# Screening crystals that contain oxygen for a target band gap

This workflow searches 12 crystals that contain oxygen for one whose band gap equals 3.9 eV to within 0.1 eV, calculating candidates one after another with LDA in GPAW 26.7.0 with local orbitals. Before these calculations, the crystal structures had been relaxed with a different method, r2SCAN.

Already known for every candidate, the mean atomic mass is given in the following table.

<table>
<tr><th>candidate</th><th>structure</th><th>mean atomic mass (u)</th></tr>
<tr><td>Ba2InBiO6</td><td>Fm-3m</td><td>69.4</td></tr>
<tr><td>Sn2SeO3</td><td>R-3m</td><td>60.7</td></tr>
<tr><td>ScNbSi2O8</td><td>I-4m2</td><td>26.8</td></tr>
<tr><td>GeO2</td><td>P6_222</td><td>34.9</td></tr>
<tr><td>Ta2O5</td><td>Pbam</td><td>63.1</td></tr>
<tr><td>Sn2SO3</td><td>R-3m</td><td>52.9</td></tr>
<tr><td>GaInO3</td><td>P6_3/mmc</td><td>46.5</td></tr>
<tr><td>ZrGeO4</td><td>I4_1/a</td><td>38.0</td></tr>
<tr><td>SnSiO4</td><td>Cc</td><td>35.1</td></tr>
<tr><td>BeSO4</td><td>I-4</td><td>17.5</td></tr>
<tr><td>ZrSiO4</td><td>F-43m</td><td>30.6</td></tr>
<tr><td>HfSi2GeO8</td><td>P3m1</td><td>36.3</td></tr>
</table>

Earlier results for crystals that contain oxygen indicate that a higher mean atomic mass mostly goes with a smaller band gap, and the workflow uses this to choose among the candidates.

The first candidate is BeSO4, whose band gap comes out as 7.0 eV. This is too high, so the next candidate should have a higher mean atomic mass. The choice is GaInO3, whose mean atomic mass is 46.5 u, and it gives 1.4 eV. Following a straight line through the previous two results, the target should lie at a mean atomic mass near 33.6 u. Of the crystals not yet calculated, GeO2 (34.9 u) is closest, giving 3.1 eV. A straight line through the last two results puts the target at a mean atomic mass of about 29.4 u. Of the remaining candidates, ZrSiO4 comes closest with 30.6 u, and it gives 4.9 eV. The search ends here without a match. Taken together, the results so far and the rule that guided the search place the wanted crystal at a mean atomic mass between 30.6 u and 34.9 u, yet none of the untried candidates falls in that range. The closest result came from GeO2, at 3.1 eV.